Locating the biaxial strain in its plane at which GeSe (single layer) reached the desired ionisation energy

Calculations with LDA in Quantum ESPRESSO 7.5 were made to find at which biaxial strain in its plane the ionisation energy of GeSe (single layer) would come to 4.77 eV, with a tolerance of 0.04 eV. The atomic positions and cells had been relaxed with PBEsol before the present calculations were made. Only the settings -1.5, 0, +1.5 and +3 % were open to calculation.

The search began at 0 %, where the value came out at 4.55 eV.

The value was too low. Since one run alone did not indicate the direction, a second one followed at +1.5 %, giving 4.76 eV. It fell within the tolerance, so the search stopped at this point.